Question: at which thickness of a film with (110) faces does MgSiN2 (I-42d) reach an electron affinity of 3.058 eV, to within 0.020 eV? The answer comes from PBE calculations run in VASP. The available runs cover 4.9, 6.5, 8.2 and 9.8 Å, and nothing in between or beyond.

At 9.8 Å, the first result is 2.741 eV.
At the end of the range, the first run gave a value that is too low. That leaves settings on one side only. Next is 8.2 Å, which gives 2.832 eV.
Right direction, too small a step. A run further along, at 4.9 Å, comes out at 3.056 eV.
That is within the tolerance, so the search stops here.